We want to find the biaxial strain in the (001) plane at which MnGaCu2Te4 (I-4) has a mean nearest-neighbour distance of 2.5592 Å, give or take 0.0007 Å. To find it, we run PBEsol in the unnamed code. We can only run the calculation at a fixed set of settings, namely -1.6, -0.8, 0, +0.8 and +1.6 %.

The first run, at 0 %, gives 2.5573 Å.

The current value is too low. It is known that stretching a crystal usually moves its atoms apart. Following that, the next setting is +1.6 %, with a result of 2.5623 Å.

A linear estimate from the last two points puts the target near +0.61 %. So we go to +0.8 %, the closest available setting, and get 2.5597 Å.

So the result falls within the tolerance, and the search is finished after three runs.